### Candidate search for a given effective hole mass among crystals of space group I-4

11 crystals of space group I-4 are candidates. Goal: effective hole mass 0.37 mₑ within 0.05 mₑ. The effective hole mass of each is computed in turn with PBE in GPAW. The crystal structures were relaxed beforehand with PBEsol.

Previously calculated band gaps of the candidates are as follows.

```
candidate   band gap (eV)
BPSe4               0.970
Ga4InAs5            0.342
Ga4InP5             1.639
HfSi4C5             1.804
Zn4SiGeO8           2.413
Al5As4P             1.461
Si4GeC5             1.460
ZrSi4C5             1.833
LiIn2AuSe4          0.390
GaInB2N4            2.808
Ga4InN5             1.281
```

Among crystals of space group I-4, a larger band gap mostly goes with a larger effective hole mass, according to earlier results. The search uses this.

First candidate: GaInB2N4. Its effective hole mass is 1.11 mₑ. Above target. Zn4SiGeO8, whose band gap is smaller at 2.413 eV, gives 2.80 mₑ. Zn4SiGeO8 moves the value away from the target. The rule of thumb fails here, and band gap is not the only factor. The search continues. A candidate with a smaller band gap should bring the value down. The next one is Ga4InAs5, whose band gap is 0.342 eV, and it gives 0.06 mₑ. A straight line through the last two results puts the target at a band gap of about 0.576 eV. Nearest among those left: LiIn2AuSe4 (0.390 eV), giving 0.18 mₑ. Below target. BPSe4, whose band gap is larger at 0.970 eV, gives 0.39 mₑ. This crystal is the one sought. Search complete.